Here is the question. At which share of Sb replaced by P does the entropy at 298 K of ScSb (rock salt) reach 35.37 J/(K·mol of atoms), within 0.60 J/(K·mol of atoms)? We answer it with PBEsol calculations in VASP 6.6.1. The catch is that runs exist for 0, 25, 50, 75 and 100 % and for nothing in between.

The search begins at 100 %, which gives 22.91 J/(K·mol of atoms). At the extreme setting used first, the computed value is too low. The remaining settings lie on a single side, and 75 % is taken next. It gives 26.88 J/(K·mol of atoms). From a straight line through the last two runs, the target sits at roughly 22 %. Running at 25 %, the closest option, gives 33.63 J/(K·mol of atoms). The value improved but has not reached the target. So we continue to 0 %, which gives 35.12 J/(K·mol of atoms). That result falls inside the tolerance. The search ends here, with four runs in total.